# Finding the biaxial strain in the (001) plane that gives V2Al5 (P4/mbm) a chosen volume per atom

What biaxial strain in the (001) plane gives V2Al5 (P4/mbm) a volume per atom of 15.2 Å³, within 0.1 Å³? PET-MAD-S 1.6 calculations in UPET provide the answer. The choice is limited to -0.5, 0, +0.5 and +1 %, since runs are possible only there.

Starting at 0 %, the value is 15.4 Å³.

-0.5 % comes next and gives 15.2 Å³. It was chosen because the value so far is too high and stretching a crystal usually gives it more volume. The search therefore ends, since the result is within the tolerance.